This search covers 9 crystals of space group I-4. It looks for a maximum zone-centre phonon frequency without LO shift of 305.89 cm⁻¹, within 5.00 cm⁻¹. Each run is a PET-OMAD-S calculation in UPET for a single candidate.

The table lists the known mean atomic mass of each candidate.

<table>
<tr><th>candidate</th><th>mean atomic mass (u)</th></tr>
<tr><td>AlTlHgTe4</td><td>134.6</td></tr>
<tr><td>InCuSn2P4</td><td>67.5</td></tr>
<tr><td>InTlCu2Se4</td><td>95.3</td></tr>
<tr><td>CaMgW2Se8</td><td>88.7</td></tr>
<tr><td>ZnIn2S4</td><td>60.5</td></tr>
<tr><td>Li3AgH8N4</td><td>12.0</td></tr>
<tr><td>MgCu2GeSe4</td><td>67.5</td></tr>
<tr><td>AlPSe4</td><td>62.3</td></tr>
<tr><td>AlHgBiTe4</td><td>135.3</td></tr>
</table>

Earlier results cover crystals of space group I-4. Within this group, the maximum zone-centre phonon frequency without LO shift is mostly lower when the mean atomic mass is higher. This trend guides the next choice.

1. Run 1: ZnIn2S4. Result: 322.09 cm⁻¹.
2. Since the value is too high, AlPSe4 follows. Its mean atomic mass of 62.3 u is higher. The calculation gives 418.88 cm⁻¹.
3. AlPSe4 did not bring the result closer. The mean atomic mass is only a rough guide. Since the value is too high, InCuSn2P4 follows. Its mean atomic mass of 67.5 u is higher. The calculation gives 339.97 cm⁻¹.
4. Too high. The next pick is CaMgW2Se8, whose mean atomic mass is higher, at 88.7 u. It gives 309.29 cm⁻¹.

The condition is fulfilled by this crystal. No further candidates are examined.